Target: an ionisation energy of 5.502 eV, within 0.100 eV, among 13 films with (001) faces. Each candidate is calculated with LDA in VASP 6.6.1, one after the other.

The following table lists the mean nearest-neighbour distance for each candidate, taken from earlier calculations.

| candidate | crystal structure | film | mean nearest-neighbour distance (Å) |
|---|---|---|---|
| SiO2(001) | P4_12_12 | 10.3 Å | 1.5898 |
| SrPb2S3(001) | – | 9 Å, Pb at the surface | 2.8481 |
| PbS(001) | – | 15 Å, Pb at the surface | 2.8029 |
| Ba2SnO4(001) | – | 13 Å, Ba at the surface | 2.2390 |
| MgO(001) | rock salt | 8.3 Å | 2.0741 |
| InCl(001) | – | 9 Å, In at the surface | 2.7751 |
| TiO2(001) | I4_1/amd | 9.5 Å | 1.9149 |
| AgTcO4(001) | I4_1/a | 8.3 Å | 1.8265 |
| MgSe(001) | rock salt | 10.9 Å | 2.6453 |
| HfO2(001) | rutile | 6.4 Å | 1.9299 |
| SrS(001) | – | 9 Å, Sr at the surface | 2.9275 |
| BaSrSnO4(001) | – | 13 Å, Sr at the surface | 2.2122 |
| Na4Br2O(001) | I4/mmm | 7.3 Å | 2.4587 |

The choice of candidate follows a trend from earlier results for films with (001) faces: where the mean nearest-neighbour distance is larger, the ionisation energy is mostly lower.

1. The first run, for Na4Br2O(001), yields an ionisation energy of 4.538 eV.
2. Too low. The next candidate, MgO(001), has a smaller mean nearest-neighbour distance of 2.0741 Å and gives 5.515 eV.

That is within the tolerance, which ends the search with this crystal.